Task: among 11 crystals that contain hafnium, find one with a density of 6.556 g/cm³ (tolerance 0.300 g/cm³). Method: PBEsol, in the unnamed code, one candidate per run.

Each candidate, with its mean atomic mass, which is already known:

```
candidate,structure,mean atomic mass (u)
HfTi2VO8,P-1,37.76
HfGeO4,P-3m1,52.52
Hf2CN,R3m,95.75
HfAl3,Cu3Au type,64.86
Ca2ZrHfO6,Fm-3m,44.59
Hf4WSi5,R-3m,103.82
HfRu2Ge,P4/mmm,113.31
HfVO4,P2_1/c,48.90
HfWSi,I4mm,130.14
Sr2HfTiO6,Amm2,49.76
HfTiNb2O8,C222,45.01
```

Earlier results for crystals that contain hafnium show that those with a higher mean atomic mass mostly have a higher density. This guides the choice among the candidates.

First candidate: HfWSi, with a density of 13.172 g/cm³.

Above the target, so the choice moves to a lower mean atomic mass. HfAl3 (64.86 u) gives 6.470 g/cm³.

The target is 6.556 g/cm³, and this crystal meets it. Total: two runs.